# Density of WMoSe3S (Cm) as a function of biaxial strain in the (100) plane

Search over biaxial strain in the (100) plane for WMoSe3S (Cm). Target density: 8.11 g/cm³ ± 0.02 g/cm³. Method PBE+D3(BJ), program unnamed. Runs are possible only at -2.4, -1.6, -0.8 and 0 %.

First run at 0 % gives 7.90 g/cm³.

Current result: too low. Because stretching a crystal usually lowers its density, -1.6 % is the setting to try next. The run gives 8.11 g/cm³.

That meets the target of 8.11 g/cm³ within tolerance. Search closed after two runs.